We look among 9 crystals that contain gallium for one with a band gap of 0.58 eV, within 0.05 eV. The band gap is calculated for one candidate at a time, with r2SCAN+D4 in VASP. Structural relaxation was done separately, with r2SCAN. The known mean atomic masses of the candidates are as follows.

```
candidate,mean atomic mass (u)
Ga2InSb2P (I-4m2),88
Ga4Sb3As (P3m1),90
Ga2In4As3P3 (Cm),76
AlGa6InSb8 (F-43m),96
Ga2AsN (P3m1),57
GaInO3 (P6_3/mmc),47
Al4GaB3As8 (Cm),51
Ga3AlAs4 (Amm2),67
GaIn3P4 (R3m),67
```

This trend holds for crystals that contain gallium in earlier results: a higher mean atomic mass mostly means a smaller band gap. It guides the next choice.

1. The first candidate is GaIn3P4. Its band gap comes out at 0.90 eV.
2. Since the value is too high, we try Ga2In4As3P3. Its mean atomic mass of 76 u is higher. The result is 0.65 eV.
3. Too high, so a crystal with a higher mean atomic mass is tried: Ga4Sb3As, at 90 u, which gives 0.00 eV.
4. Since the value is too low, we try Ga2InSb2P. Its mean atomic mass of 88 u is lower. The result is 0.23 eV.

We report a negative result. Based on the data and the selection rule, the sought crystal should have a mean atomic mass from 76 u to 88 u. The remaining candidates all lie outside this interval. Ga2In4As3P3 came closest, with 0.65 eV.